The task is to find, among 10 crystals that contain cadmium, one whose minimum direct gap is 1.125 eV, within 0.050 eV. Candidates are calculated one after another with LDA in GPAW. These calculations start from structures that had already been relaxed with r2SCAN. The mean atomic mass of each candidate is already known and listed below:

```json
[
  {"candidate": "MgCdS2 (P-4m2)", "mean atomic mass (u)": 50.21},
  {"candidate": "Cd4P6ICl (C2)", "mean atomic mass (u)": 66.49},
  {"candidate": "CdTiO3 (Pmc2_1)", "mean atomic mass (u)": 41.65},
  {"candidate": "CdSiP2 (I-42d)", "mean atomic mass (u)": 50.61},
  {"candidate": "ZnCdTe2 (Cm)", "mean atomic mass (u)": 108.25},
  {"candidate": "ZnCd2Se2S (Cm)", "mean atomic mass (u)": 80.03},
  {"candidate": "Zn2Cd3HgS6 (Cm)", "mean atomic mass (u)": 71.75},
  {"candidate": "Ga2CdO4 (spinel)", "mean atomic mass (u)": 45.12},
  {"candidate": "CdZnS2 (P3m1)", "mean atomic mass (u)": 60.48},
  {"candidate": "Mg2Cd2TeSeS2 (Amm2)", "mean atomic mass (u)": 68.02}
]
```

For crystals that contain cadmium, earlier results show that the minimum direct gap is mostly smaller where the mean atomic mass is higher. We let this guide the search. We start with Mg2Cd2TeSeS2. Its minimum direct gap comes out as 0.934 eV. Because the result is too low, CdZnS2 is calculated next. Its mean atomic mass of 60.48 u is lower, and it yields 1.107 eV. The result is close enough to 1.125 eV, so we have found the crystal we were after.